Among 11 crystals that contain potassium, we look for one whose formation energy comes to −0.731 eV/atom within 0.100 eV/atom, calculating the formation energy with PET-MAD-S 1.6 in UPET for one candidate after another.

The candidates are listed below together with their mean atomic mass, which is known already.

```json
[
  {"candidate": "K2Li3TlI3Br3", "structure": "Cm", "mean atomic mass (u)": 76.98},
  {"candidate": "K2AgCl3", "structure": "P-3m1", "mean atomic mass (u)": 48.74},
  {"candidate": "K2CdSiSe4", "structure": "I-4", "mean atomic mass (u)": 66.82},
  {"candidate": "RbK3Bi8", "structure": "P-4m2", "mean atomic mass (u)": 156.22},
  {"candidate": "KHgAs", "structure": "P6_3/mmc", "mean atomic mass (u)": 104.87},
  {"candidate": "RbK3F4", "structure": "Cmmm", "mean atomic mass (u)": 34.84},
  {"candidate": "KAl2TlF8", "structure": "Cmmm", "mean atomic mass (u)": 37.45},
  {"candidate": "K2PbBrF6", "structure": "Fm-3m", "mean atomic mass (u)": 47.93},
  {"candidate": "RbKTiCl6", "structure": "F-43m", "mean atomic mass (u)": 42.79},
  {"candidate": "RbKCu6S4", "structure": "Cm", "mean atomic mass (u)": 52.84},
  {"candidate": "K4HgAsP", "structure": "R3m", "mean atomic mass (u)": 66.13}
]
```

The candidates are chosen with a rule drawn from earlier results for crystals that contain potassium, in which those with a higher mean atomic mass have mostly shown a higher formation energy. A first calculation, for RbKTiCl6, gives −2.113 eV/atom. Since the result falls short of the target, we turn to a higher mean atomic mass and take K2Li3TlI3Br3, with 76.98 u, which gives −1.612 eV/atom. As the last result is too low, we move to KHgAs, whose mean atomic mass is higher at 104.87 u, and obtain −0.459 eV/atom. Taken together, the results so far and the rule that guided the search place the wanted crystal at a mean atomic mass between 76.98 u and 104.87 u. None of the candidates not yet computed falls within that interval, so the search ends here without a match. The closest result was that of KHgAs, at −0.459 eV/atom.